### How the density of Al4In4Sb3AsP4 (R3m) depends on biaxial strain in the (0001) plane

The question is at which biaxial strain in the (0001) plane the density of Al4In4Sb3AsP4 (R3m) reaches 4.44 g/cm³, within 0.01 g/cm³. I answered it with PET-MAD-S 1.6 calculations in UPET. At the moment the only settings I can compute are -1, -0.5, 0, +0.5 and +1 %.

The first run, at 0 %, gives 4.41 g/cm³. The current value is too low. The relevant fact here is that stretching a crystal usually lowers its density. Following it, the next setting is −0.5 %. That run gives 4.44 g/cm³. That is close enough to the target of 4.44 g/cm³, and I stopped there.